We sought the pressure at which the lattice parameter a of InAgSe2 (I-42d) reaches 5.9956 Å, within 0.0090 Å, using PBE calculations in GPAW. Runs can be carried out only at 0, 1.5, 3 and 6 GPa, with no intermediate settings.

Starting at 0 GPa, we obtain 6.1891 Å. So far the value is too high. It is known that pressure usually shortens the lattice parameters, and the search therefore continues with 1.5 GPa, for which we obtain 6.1282 Å. A straight line through the last two runs reaches the target at about 4.8 GPa. The nearest available setting is 6 GPa, which gives 5.9993 Å. Since this is within the tolerance, the search is complete after three runs.